### Matching a required ionisation energy within a set of films that contain sodium

This entry documents a search among 14 films that contain sodium for an ionisation energy of 6.3 eV (tolerance 0.1 eV), evaluating candidates individually with HSE06@PBE in GPAW. All calculations start from structures previously relaxed with PBEsol.

The table below lists, for each candidate, the band gap obtained in earlier calculations.

```
candidate,crystal structure,film,band gap (eV)
NaCl(001),–,"14 Å, Na at the surface",6.361
Na3AsS4(001),I-43m,17.5 Å,2.685
NaLi2H3(10-10),P-3m1,7.9 Å,3.008
NaSi2N3(110),Cmc2_1,4.8 Å,3.915
NaSnN(11-20),P6_3mc,6.6 Å,1.366
NaN3(100),C2/m,8.9 Å,5.414
Na2CdSnS4(001),I-42m,6.6 Å,1.451
NaSb(001),P2_1/c,11.0 Å,1.338
Na2Te(110),antifluorite,10.2 Å,2.862
K3Na2Cl5(010),Immm,12.1 Å,6.249
NaLiAsPN4(100),I-4,12.4 Å,2.255
Na2PS3(110),C2/m,16.7 Å,3.939
NaLaCd4P4(100),P2/m,21.0 Å,1.546
Na2ZnGeO4(010),C222_1,7.7 Å,3.926
```

In earlier results for films that contain sodium, the ionisation energy was mostly higher when the band gap was larger. This tendency is used to select among the candidates. For K3Na2Cl5(010), the first crystal calculated, the ionisation energy is 7.3 eV. As the result exceeds the target, the next candidate should have a smaller band gap. NaN3(100), with 5.414 eV, yields 6.3 eV. This value lies within the tolerance, which identifies the crystal sought. The search stops after two runs.